## The ionisation energy of Al3SbAs2 (P3m1) as the thickness of a film with (11-20) faces is varied

We want to know the thickness of a film with (11-20) faces for which the ionisation energy of Al3SbAs2 (P3m1) comes to 5.483 eV within 0.020 eV. Calculations with PBEsol, carried out in GPAW, will tell us. The set of possible settings is fixed: runs can be made at 4.1, 6.2, 8.3 and 10.3 Å, but not at any other value.

Our first run is at 6.2 Å, and it comes out at 5.157 eV. The value lies below the target. Since one run does not show the direction, we try 8.3 Å next, which gives 5.138 eV. The last step went the wrong way, so we try 4.1 Å, on the other side, which gives 5.482 eV. The result is within the accepted tolerance, so we can stop.